Using UPET with PET-OMAD-S, the transverse speed of sound is calculated for candidates from 10 crystals that contain beryllium, one at a time, until one reaches 2.602 km/s within 0.090 km/s.

The mean nearest-neighbour distance of each candidate is known from earlier calculations and is listed below.

\begin{tabular}{lr}
\hline
candidate & mean nearest-neighbour distance (Å) \\
\hline
Be4CdS5 (R3m) & 2.1235 \\
ZnBeSe2 (P-4m2) & 2.2937 \\
Zr5Be (R32) & 2.9324 \\
Be2SeS (P-4m2) & 2.1397 \\
Zn3Be2TeS4 (R3m) & 2.2535 \\
Zn2BeSe3 (I-4m2) & 2.3428 \\
Hf2Be2AlSb (P-6m2) & 2.4757 \\
BeHg3SeS3 (R3m) & 2.3683 \\
BeHg3Te4 (P-43m) & 2.5953 \\
Be2CdS3 (I-4m2) & 2.1810 \\
\hline
\end{tabular}

For crystals that contain beryllium, previous results indicate that the transverse speed of sound is mostly lower where the mean nearest-neighbour distance is larger, and the search makes use of this. First to be calculated is BeHg3Te4, with a transverse speed of sound of 1.433 km/s. This is too low, so a crystal with a smaller mean nearest-neighbour distance comes next: Zn3Be2TeS4, whose mean nearest-neighbour distance is 2.2535 Å. It gives 2.991 km/s. Drawing a straight line through the two latest results gives a mean nearest-neighbour distance of about 2.3388 Å. Zn2BeSe3, with 2.3428 Å, is the nearest of those remaining and gives 2.559 km/s. This crystal is therefore the one being looked for.